## Finding a crystal with a given effective electron mass among crystals of three elements

We are looking for an effective electron mass of 0.215 mₑ, within 0.010 mₑ, among 10 crystals of three elements. The effective electron mass is calculated for one crystal at a time, with PW91 in GPAW 26.7.0.

The table below lists the minimum direct gap of each candidate, known from earlier calculations.

\begin{tabular}{lr}
\hline
candidate & minimum direct gap (eV) \\
\hline
Zr3HfS8 (P-4m2) & 0.860 \\
BaZrO3 (cubic perovskite) & 3.404 \\
LiCuCl2 (R-3m) & 1.986 \\
CsPbBr3 (cubic perovskite) & 1.717 \\
ZrSiC2 (P6\_3mc) & 0.737 \\
Al3SbAs2 (I-4m2) & 1.106 \\
K5AgS3 (P-62m) & 1.254 \\
SrPbF4 (R-3m) & 4.976 \\
CsCdBr3 (cubic perovskite) & 1.012 \\
BaMgS2 (R-3m) & 2.578 \\
\hline
\end{tabular}

Among crystals of three elements, a larger minimum direct gap has mostly gone with a larger effective electron mass in earlier results, which tells us where to look.

The first candidate is SrPbF4. Its effective electron mass comes out as 0.619 mₑ. That's above the target. Next is CsPbBr3, whose minimum direct gap is smaller at 1.717 eV, and it gives 0.221 mₑ. That matches the target of 0.215 mₑ, so the search ends with this crystal.